The question here is at which pressure the change in volume per atom of TaNb2VO10 (Pm) reaches −1.240 %, within 0.300 %. It is answered with PBE calculations in VASP 6.6.1. For this question the available runs cover 1.5, 3, 4.5 and 6 GPa only.

At 3 GPa, the starting point, the calculation yields −2.411 %. The value lies below the target. With only one point it is unclear in which direction to move, so the next run is at 4.5 GPa. It gives −5.293 %. The last step went the wrong way, so the next run is at 1.5 GPa, on the other side, and gives −1.091 %. With this the result falls inside the tolerance, so no further runs are needed. Between the runs, the value should pass through exactly −1.240 % at about 1.67 GPa.